### Adjusting strain along [001] under uniaxial stress to reach a target volume per atom for Li2TiNiS4 (P2/m)

The task is to find the strain along [001] under uniaxial stress at which Li2TiNiS4 (P2/m) has a volume per atom of 15.16 Å³, to within 0.01 Å³. I use PBEsol in VASP for the runs. The available settings are -2, -1, 0, +1 and +2 %. I cannot run the calculation at any other value.

My first run is at -1 % and gives 15.09 Å³.
So far the result has been too low. Stretching a crystal usually gives it more volume, which is why I chose 0 % for the next run. The result was 15.16 Å³.
The value is within the tolerance, which completes the search in two runs.